Finding a crystal with a wanted maximum zone-centre phonon frequency without LO shift among crystals of space group R3m

Target: a maximum zone-centre phonon frequency without LO shift of 181 cm⁻¹, within 10 cm⁻¹, among 10 crystals of space group R3m. Candidates are computed one by one using SevenNet-0+D3(BJ) in SevenNet. Below are the bulk moduli of the candidates, as found in earlier calculations.

```
candidate,bulk modulus (GPa)
InSb3Te4Se2,43
MoTeSe,53
Ga5As4P,67
GaInTeSe,27
BiSbTe2S,47
Al5As4P,79
BiSbTeSe2,45
In5As4P,54
Zn2Cd2SeS3,63
LaScSb2O6,60
```

Earlier results show that, for crystals of space group R3m, the maximum zone-centre phonon frequency without LO shift is mostly higher when the bulk modulus is higher. This guides which candidate comes next.

Starting with BiSbTe2S, the maximum zone-centre phonon frequency without LO shift comes out as 214 cm⁻¹. Since the value is too high, we pick InSb3Te4Se2 with its lower bulk modulus (43 GPa) and obtain 174 cm⁻¹. InSb3Te4Se2 reaches 174 cm⁻¹, which meets the target.